Using VASP with PBEsol, we looked for the biaxial strain in its plane at which GaTe (single layer) attains a band gap of 1.43 eV, accepting results within 0.01 eV. Runs are available at 0, +0.75, +1.5 and +3 % and at no other settings.

At 0 %, the starting point, the result is 1.52 eV. Because the first run was already at a limit of the range and came out too high, the remaining choices all fall on one side. +0.75 % was next in line and produced 1.47 eV. Following a straight line through the two most recent runs, we expect the target around +1.35 %. At +1.5 %, the nearest available setting, we obtain 1.41 eV. None of the settings gives a result within the tolerance. The target, 1.43 eV, falls between the results for +0.75 % and +1.5 %, which sit next to each other in the list. Of these, +1.5 % comes closer, with 1.41 eV, while a straight-line estimate between the two gives about +1.25 %.